A search among crystals that contain silver for a chosen Fermi velocity

I searched 12 crystals that contain silver for a Fermi velocity of 2.64 ×10⁵ m/s, allowing 0.40 ×10⁵ m/s. The calculations were made with LDA in SIESTA 5.4.2, one candidate after another. From earlier calculations, the mean nearest-neighbour distance of every candidate is already known. The values are as follows.

| candidate | structure | mean nearest-neighbour distance (Å) |
|---|---|---|
| AgW | Pmma | 2.672 |
| Ta2Ag | CdI2 type | 2.596 |
| CoAg | WC type | 2.649 |
| Ni2CuAg | F-43m | 2.481 |
| AgF | rock salt | 2.401 |
| AlCuAg2 | I-4m2 | 2.679 |
| Mg2CdAg | Heusler | 2.867 |
| TiAlAg2 | P4mm | 2.757 |
| MgAg | CsCl type | 2.810 |
| FeAg | CsCl type | 2.623 |
| GaAgTeSe | Cm | 2.647 |
| Hf2Ag | I4/mmm | 2.934 |

In earlier results for crystals that contain silver, the mean nearest-neighbour distances and Fermi velocities mostly rise together, a larger mean nearest-neighbour distance going with a higher Fermi velocity. I used this when choosing among the candidates.

Starting with MgAg, I obtained a Fermi velocity of 13.02 ×10⁵ m/s. As the value was too high, I moved to AgF, whose mean nearest-neighbour distance of 2.401 Å is smaller. It gave 2.22 ×10⁵ m/s. That is too low, so I took a crystal with a larger mean nearest-neighbour distance next: Ni2CuAg, with a mean nearest-neighbour distance of 2.481 Å. It gave 1.59 ×10⁵ m/s. Against the rule of thumb, Ni2CuAg took the value away from the target, which shows that the mean nearest-neighbour distance is not all that counts. The search continued from there. To bring the value up, the next crystal needed a larger mean nearest-neighbour distance. I took FeAg, with 2.623 Å, and the result was 2.56 ×10⁵ m/s. That result identifies the crystal I was looking for, and no further candidates were examined.